For NbMo (Cmmm), the pressure giving a lattice parameter b of 4.4819 Å, within 0.0050 Å, was sought. The runs used LDA in Quantum ESPRESSO 7.5. Runs were available for 0, 4, 8 and 16 GPa, and only for these.

The run at 0 GPa came first and yielded 4.5103 Å. 4 GPa was run next and gave 4.4840 Å. It lay on the side indicated by physics, since pressure usually shortens the lattice parameters and the value so far had been too high. Since this met the target within the tolerance, the search was complete after two runs.